Calculations with PBE0@PBE in GPAW were used to find the biaxial strain in its plane giving SnPbO2 (single layer) a band gap of 4.00 eV, within 0.01 eV. The structures used here came from an earlier relaxation with PBE. Only the settings 0, +0.8, +1.6 and +3.2 % were available for the runs.

The search began at +0.8 %, which gave 3.97 eV. Too low so far. One run alone could not show the direction, and a second was made at +1.6 %, with 3.90 eV. The step had led away from the target, and a run on the other side at 0 % gave 4.04 eV. Neither 0 % nor +0.8 %, adjacent among the available settings, gave a result within the tolerance, although 4.00 eV lay between their results. Interpolating linearly between the two suggested about +0.46 %. The better result came from +0.8 %, with 3.97 eV.